# The change in volume per atom of selenium-doped crystals: a search for a set value

Here we have 12 selenium-doped crystals. We want one whose change in volume per atom is 0.72 %, give or take 0.10 %. The runs use r2SCAN in the unnamed code, one candidate at a time.

Earlier calculations give the distance to the site's neighbours of each candidate. The table below lists them.

```
candidate   crystal structure                      defect  mean distance to neighbours (Å)
In3SbAs2                   Pm  Se-doped, cell of 24 atoms                            2.779
Al2GaAs2P                  Cm  Se-doped, cell of 36 atoms                            2.539
V5S4                     I4/m  Se-doped, cell of 27 atoms                            2.497
SiC                    P6_3mc  Se-doped, cell of 48 atoms                            2.066
GaIn3As2P2                R3m  Se-doped, cell of 32 atoms                            2.662
In2AsP                    R3m  Se-doped, cell of 28 atoms                            2.737
Ga2O3                    C2/m  Se-doped, cell of 40 atoms                            2.091
ZnAg2SnS4               I-42m  Se-doped, cell of 32 atoms                            2.589
Sb3Te2                   R-3m  Se-doped, cell of 65 atoms                            3.264
ZnO                  wurtzite  Se-doped, cell of 36 atoms                            2.253
Al4SbAs2P               P-42m  Se-doped, cell of 32 atoms                            2.575
ZnS                       R3m  Se-doped, cell of 40 atoms                            2.418
```

Earlier results for selenium-doped crystals show a pattern. Those with a larger distance to the site's neighbours mostly have a smaller change in volume per atom. We use this to choose the next candidate.

The search begins with Se-doped Al2GaAs2P, which gives 0.50 %.

The result is too low. A crystal with a smaller distance to the site's neighbours should help. We choose Se-doped ZnS, at 2.418 Å, and get 0.77 %.

This is the crystal we want. It took two runs to find it.